### Screening crystals that contain bismuth by formation energy

The task is to pick from 9 crystals that contain bismuth the one whose formation energy is -0.67 eV/atom, to within 0.07 eV/atom. Each candidate in turn is calculated with PBEsol, using Quantum ESPRESSO. We already have the mean atomic mass for all candidates. The table lists it.

```json
[
  {"candidate": "AgPtRhBi (F-43m)", "mean atomic mass (u)": 153.71},
  {"candidate": "Li2VBiO6 (R3)", "mean atomic mass (u)": 36.98},
  {"candidate": "Ga8Bi2SbP5 (R3m)", "mean atomic mass (u)": 78.27},
  {"candidate": "MgReBiSb (I4/mmm)", "mean atomic mass (u)": 135.31},
  {"candidate": "Pt4Bi5P3 (R3)", "mean atomic mass (u)": 159.85},
  {"candidate": "GaNi3Ag3Bi (Pmm2)", "mean atomic mass (u)": 97.30},
  {"candidate": "LaReBiSb (I4/mmm)", "mean atomic mass (u)": 163.97},
  {"candidate": "LiBiBr6 (R-3)", "mean atomic mass (u)": 86.92},
  {"candidate": "CsNb2BiO7 (P4/mmm)", "mean atomic mass (u)": 58.15}
]
```

Among crystals that contain bismuth, those with a higher mean atomic mass mostly have a higher formation energy, according to earlier results. The search follows this.

AgPtRhBi is tried first. Its formation energy is 0.07 eV/atom.

The result exceeds the target, so a lower mean atomic mass is needed. MgReBiSb has 135.31 u and gives 0.40 eV/atom.

The result for MgReBiSb went the wrong way. The mean atomic mass does not fully control the result. The search continues. We need to come down, so we choose LiBiBr6, whose mean atomic mass is lower, at 86.92 u. This gives -0.72 eV/atom.

That matches the target of -0.67 eV/atom. The search ends here.